**Finding a wanted elastic constant C11 among crystals of four elements**

We search 10 crystals of four elements for an elastic constant C11 of 63.77 GPa within 10.00 GPa, computing one candidate at a time with PBE in the unnamed code. The table below lists the volume per atom of each candidate, taken from earlier calculations.

```
candidate           volume per atom (Å³)
ScAl2GaO6 (R3)                     9.846
Zn2Cd4TeS5 (P3m1)                 25.564
Be3HgSeS3 (P3m1)                  17.802
Ti2Mo2CN (I-4m2)                  12.758
YGaIn2O6 (R3)                     12.701
CaLaTi2O6 (Fm-3m)                 12.047
TiAu2MoO6 (P4/mmm)                12.118
GaInCu2O4 (P-3m1)                 12.799
CdSnPb4Te6 (P-3m1)                33.804
NbCr2WN2 (P4/nmm)                 10.990
```

Among crystals of four elements, those with a larger volume per atom mostly have a lower elastic constant C11 in earlier results, and this guides our choice.

The search begins with GaInCu2O4. The calculation yields an elastic constant C11 of 170.61 GPa. That is too high, so the next candidate has a larger volume per atom: Be3HgSeS3, with 17.802 Å³. It gives 119.49 GPa. A straight line through the two latest results reaches the target at a volume per atom of about 23.255 Å³. The best match left is Zn2Cd4TeS5 (25.564 Å³), and it yields 83.45 GPa. The result lies above the target. You move to a larger volume per atom and pick CdSnPb4Te6 (33.804 Å³), which yields 59.95 GPa. That matches the target of 63.77 GPa, and the search ends after four runs.